The question was which biaxial strain in the plane normal to [001] brings the volume per atom of GaSe (P6_3/mmc) to 24.25 Å³, give or take 0.04 Å³. I answered it with PBE+D3(BJ) runs in the unnamed code. The calculations can only be done at -0.88, 0, +1.47 and +1.48 %, so those are the values to pick from.

I began with a run at 0 %. It came out at 24.55 Å³. We are too high at this point. It is known that stretching a crystal usually gives it more volume. That points to -0.88 %, which gives 24.23 Å³. So -0.88 % does it, with 24.23 Å³. In total I needed two runs.